This search targets a minimum direct gap of 5.18 eV, within 0.01 eV, for MgCl2 (CdI2 type), varying the biaxial strain in the (0001) plane. All runs use PBEsol in Elk. Prior to these calculations, the structures were relaxed with r2SCAN+D3(BJ). Runs can be performed at 0, +0.5, +1 and +1.5 %, and at no other setting.

Run 1 is made at 0 % and gives 5.39 eV. The first run used the extreme setting at one end of the available range, and its value was already too high. Only settings on one side of it could therefore bring the value down, and the next run used +0.5 %, which gave 5.32 eV.

A straight line through the last two runs reaches the target at about +1.50 %. The nearest available setting is +1.5 %, which gives 5.18 eV. The result agrees with the target of 5.18 eV within the tolerance, so no further runs were made.